# Finding the right biaxial strain in the (100) plane for a chosen density in YScInN3 (I4mm)

For YScInN3 (I4mm), the aim is a density of 6.47 g/cm³, within 0.02 g/cm³. The question is what biaxial strain in the (100) plane gets there, and PBEsol calculations in the unnamed code answer it. The search is confined to -2, -1, 0, +1 and +2 %, as these are the only settings at which runs can be made.

The first run, at 0 %, gives 6.30 g/cm³. It is well established that stretching a crystal usually lowers its density. Given that the current value is too low, −1 % is the natural next choice, and it yields 6.39 g/cm³. By a linear estimate from the last two runs, the target lies near −1.9 %. The run at −2 %, the nearest setting available, gives 6.48 g/cm³. That is within the tolerance, so the search ends after three runs.